### Setting the volume per atom of PtSe2 (CdI2 type) by adjusting the biaxial strain in the (0001) plane

The question here is at which biaxial strain in the (0001) plane the volume per atom of PtSe2 (CdI2 type) reaches 19.91 Å³, to within 0.02 Å³. We answer it with PBE+D3(BJ) calculations in VASP 6.6.1. The set of possible runs is fixed: 0, +1, +2 and +3 %.

At +3 %, the first value obtained is 20.19 Å³. The value so far is too high. Since stretching a crystal usually gives it more volume, the next run moves to +2 %, which gives 20.05 Å³. A linear estimate from the last two runs gives about +1.0 %. The nearest setting we can use is +1 %, and it yields 19.91 Å³. This meets the target of 19.91 Å³ within the tolerance, so no further runs are needed.